For LiGaAsCl (I2_12_12_1), which pressure gives a lattice parameter c of 9.9497 Å, within 0.0700 Å? Each run is a PBE calculation in the unnamed code. Only the following settings are available: 0, 1.5, 3 and 6 GPa.

A first calculation at 1.5 GPa yields 10.2716 Å. Because pressure usually shortens the lattice parameters and the current value is too high, the next setting to try is 3 GPa. This yields 9.9616 Å. The tolerance is met. The search stops here.